Which of 13 crystals that contain mercury has a density of 6.292 g/cm³, within 0.100 g/cm³? The density is calculated one candidate at a time with PBEsol in VASP 6.6.1. For each candidate, the mean atomic mass is known in advance. The values are:

```
candidate           mean atomic mass (u)
ZnHg2Te2Se (Imm2)                    133
GaInHgSe4 (I-4)                      100
NbHg6 (Fm-3m)                        185
Zn2CdHgS4 (Pm)                        72
Ag2HgSiTe3O (Cm)                     105
MgHgS2 (P6_3mc)                       72
MgHgTeSe (Pmm2)                      108
Hg2Pb2TeSe3 (Pm)                     148
Mg3Hg (Cu3Au type)                    68
HgPbTeSe (P3m1)                      154
Cd5HgTe5S (Cm)                       119
Zn5HgTe3Se3 (P3m1)                    96
Zn3Hg3TeSe5 (P31m)                   110
```

The choice is guided by earlier results for crystals that contain mercury. In these, the density is mostly higher where the mean atomic mass is higher. A first calculation on Zn5HgTe3Se3 gives 6.071 g/cm³. This is too low. A crystal with a higher mean atomic mass is next: Ag2HgSiTe3O, with 105 u. It gives 6.391 g/cm³. This crystal matches the target. No further candidates are needed.